The goal here is to find, among 10 crystals that contain aluminium, one with an estimated Vickers hardness of 6.1 GPa, within 0.1 GPa. Candidates were calculated one after another with PET-MAD-S 1.6 in UPET 0.3.1. Below, each candidate is listed with its formation energy as found in earlier calculations.

```
candidate	formation energy (eV/atom)
Al2In6Sb2As5P (Imm2)	-0.363
Al2Ga2InP5 (Imm2)	-0.565
AlGa2In4As7 (C2)	-0.418
Al3SbP2 (P3m1)	-0.498
Al3Ga2InPN5 (Cm)	-0.746
AlIn2SbP2 (I-4m2)	-0.366
Al5In2AsP6 (Cm)	-0.605
AlGa2SbP2 (Cm)	-0.433
Al5GaAs3P3 (Cm)	-0.636
Al5InAs5P (Pm)	-0.577
```

Earlier data on crystals that contain aluminium point the way here. Those with a higher formation energy mostly show a lower estimated Vickers hardness.

The first candidate is AlIn2SbP2, whose estimated Vickers hardness comes out at 4.3 GPa.

Since the value is too low, the next candidate should have a lower formation energy. That is AlGa2SbP2, at -0.433 eV/atom, and it yields 6.1 GPa.

This crystal meets the target of 6.1 GPa and is the one we wanted. The search took two runs.